We look for the pressure that brings the shortest interatomic distance of GaN (P4_2/mnm) to 1.920 Å, allowing a deviation of 0.002 Å. Each run uses PBE in the unnamed plane-wave code. Runs are possible at -2, -1, 0, 0.3, 0.7, 1.5, 3, 5, 7.5 and 10 GPa and at no other setting.

At 0 GPa, the first calculation gives 1.938 Å. The value so far is too high. Since pressure usually brings the atoms closer together, the next setting to try is 0.3 GPa, which gives 1.937 Å.

From a straight line through the two latest points, the target should be near 5.40 GPa. At 5 GPa, the nearest possible setting, we get 1.919 Å. The result at 5 GPa, 1.919 Å, lies close enough to 1.920 Å. The search ends here.